Using PBEsol in the unnamed plane-wave code, we searched for the strain along [0001] under uniaxial stress at which the density of Pd4Pt (R-3m) came to 14.137 g/cm³, within 0.008 g/cm³. Because runs were possible at -1, 0, +1 and +2 % only, the search was restricted to this set of settings.

A first run was made at 0 %. It gave 14.088 g/cm³.

At this point the value was too low. From physics, stretching a crystal usually lowers its density. Following this, -1 % was run next and gave 14.134 g/cm³.

This result was close enough to the target of 14.137 g/cm³, and the search was stopped after two runs.